This section seeks, among 13 sheets that contain gallium, a crystal whose band gap equals 1.211 eV to within 0.030 eV, with each candidate calculated in turn using PBE+D3(BJ) as implemented in GPAW.

As a starting point, the table below collects the mean nearest-neighbour distance of each candidate, as obtained in earlier calculations.

| candidate | form | mean nearest-neighbour distance (Å) |
|---|---|---|
| Ga5InSe6 | single layer | 2.49 |
| GaSBr | single layer | 2.47 |
| GaIn5Se5S | single layer | 2.58 |
| GaInSeS | turned 180°, Se over Ga | 2.51 |
| Ga6TeSe5 | single layer | 2.48 |
| GaIn2S4 | 2 layers | 2.46 |
| AlGaIn2Se4 | single layer | 2.52 |
| Ga6SeS5 | 2 layers | 2.37 |
| Ga3InSe2S2 | single layer | 2.42 |
| GaInS2 | parallel, S over S | 2.45 |
| Ga4In2Se3S3 | single layer | 2.43 |
| Ga3Se2S | single layer | 2.43 |
| Ga5InTe6 | 2 layers | 2.59 |

Among sheets that contain gallium, a larger mean nearest-neighbour distance has mostly gone together with a smaller band gap in earlier results, which provides a guide for the search.

The first candidate is Ga6TeSe5, and its band gap is calculated to be 1.768 eV. The result lies above the target, so the next candidate should have a larger mean nearest-neighbour distance. This is AlGaIn2Se4, whose mean nearest-neighbour distance is 2.52 Å, and it yields 1.792 eV. Contrary to what the rule of thumb suggests, the value for AlGaIn2Se4 lies further from the target, and the mean nearest-neighbour distance clearly does not account for everything. The search proceeds nonetheless. Because the value exceeds the target, Ga5InTe6 is tried next, since its mean nearest-neighbour distance of 2.59 Å is larger. It returns 1.194 eV. This crystal thus meets the target of 1.211 eV, which concludes the search.